Here the target is a film height of 4.916 Å for AlGa2In3Se6 (single layer), within 0.009 Å, and the quantity we vary is the biaxial strain in its plane. Calculations are done with PBEsol in the unnamed plane-wave code. Keep in mind that calculations are available only at 0, +1.2, +2.4 and +4.8 %, so the answer has to be one of these settings.

A first run at +1.2 % gives 5.056 Å. The value is above the target. With only one point we cannot yet tell the direction, so we try +4.8 %, which gives 4.915 Å. That is close enough to the target of 4.916 Å, and the search ends after two runs. For the record, interpolation between the runs places exactly 4.916 Å near +4.77 %.